### MoSn2 (P6_222): formation energy against share of Mo replaced by W

Aim: find the share of Mo replaced by W at which MoSn2 (P6_222) has a formation energy of 0.082 eV/atom, within 0.020 eV/atom, using LDA in GPAW. We can run at 0, 33.3, 66.7 and 100 % only.

At 33.3 %, the first run gives 0.195 eV/atom. This is above the target. With a single run the direction is unclear, so 66.7 % is tried next: 0.301 eV/atom.

That step went the wrong way, so the next run is at 0 %: 0.092 eV/atom. That is close enough to the target of 0.082 eV/atom, and the search stops after three runs.

In order of execution, the runs described above were:

| share replaced (%) | formation energy (eV/atom) |
|---|---|
| 33.3 | 0.195 |
| 66.7 | 0.301 |
| 0 | 0.092 |